### ZnHgTeSe (P3m1): biaxial strain in the (11-20) plane required for a target density

For ZnHgTeSe (P3m1), the biaxial strain in the (11-20) plane giving a density of 6.84 g/cm³ within 0.02 g/cm³ is located with Stillinger-Weber calculations in LAMMPS 22 Jul 2025. The accessible settings are limited to -1.5, 0, +1.5 and +3 %.

The first run, at 0 %, gives 6.95 g/cm³. The value so far is too high. Since stretching a crystal usually lowers its density, the next setting is +3 %, which gives 6.75 g/cm³.

From a straight line through the last two results, the target lies at about +1.7 %. We run at +1.5 %, the nearest setting available, and obtain 6.85 g/cm³. This is within tolerance of the target, and the search ends.

For reference, the complete sequence of runs is tabulated below.

```
strain (%)  density (g/cm³)
0                      6.95
3                      6.75
1.5                    6.85
```